For TiPtGe (half-Heusler), I searched for the share of Pt replaced by Ni that gives a Poisson's ratio of 0.316, within 0.003. The runs used HSE06 in the unnamed code. I can only run it at 0, 25, 50, 75 and 100 %.

I started at 50 %. That gives 0.291.

That is too low. One run doesn't show which way to go, so I made a second one at 0 %. It gives 0.317.

That result meets the target within the tolerance. No further runs are needed.

An interpolation between the runs places exactly 0.316 near 1.9 %.